This search concerned the pressure needed for ZnGeSeC (I2_12_12_1) to reach a lattice parameter c of 10.292 Å, within 0.030 Å. The lattice parameter c was calculated with PET-OMat-S+D3(BJ), using UPET. Runs could be performed only at 0, 5, 10 and 20 GPa.

The first run, at 0 GPa, gave 10.615 Å. At this stage the result was too high. It is known that pressure usually shortens the lattice parameters, so the search moved to 5 GPa. There the value was 10.444 Å.

A linear estimate from the last two runs put the target at about 9.4 GPa, so the next run was made at the nearest available setting, 10 GPa. It gave 10.304 Å. The result lay within the tolerance of the target, so the search for 10.292 Å was complete after three runs.

The runs were recorded as follows, listed in the order of execution.

```
pressure (GPa),c (Å)
0,10.615
5,10.444
10,10.304
```